# The minimum direct gap of Si2GeO6 (C2) as a function of biaxial strain in the (001) plane

The question is at which biaxial strain in the (001) plane the minimum direct gap of Si2GeO6 (C2) reaches 4.984 eV, within 0.004 eV. Calculations with PW91 in GPAW answer it. Before these calculations, the geometries were relaxed with PBEsol. Calculations are available only at -2.4, -1.2, 0, +1.2 and +2.4 %, so the answer must be chosen from these settings.

A first calculation at 0 % yields 5.009 eV.

The value is too high so far, and the direction of change is not yet known, so +2.4 % is tried next. The result is 4.959 eV.

A straight line through the two latest results gives about +1.2 % for the target. The nearest available setting, +1.2 %, yields 4.987 eV.

The target of 4.984 eV is thereby reached within the tolerance, after three runs in total.

For reference, the runs described above are listed below in the order of execution.

```
strain (%)  minimum direct gap (eV)
0                             5.009
2.4                           4.959
1.2                           4.987
```